The question is which biaxial strain in its plane brings the electron affinity of ZnWO4 (single layer) to 4.194 eV within 0.007 eV. It is answered by runs with PBEsol in CP2K. The available settings are limited to -1, 0, +1 and +2 %.

At 0 %, the first calculation gives 4.147 eV. The result lies below the target. The direction is not yet known from a single run. A second run at +2 % gives 4.240 eV. A linear estimate from the last two runs puts the target at about +1.0 %. The closest setting on offer is +1 %. It gives 4.190 eV. This is within the tolerance of the target. The search ends with three runs in total.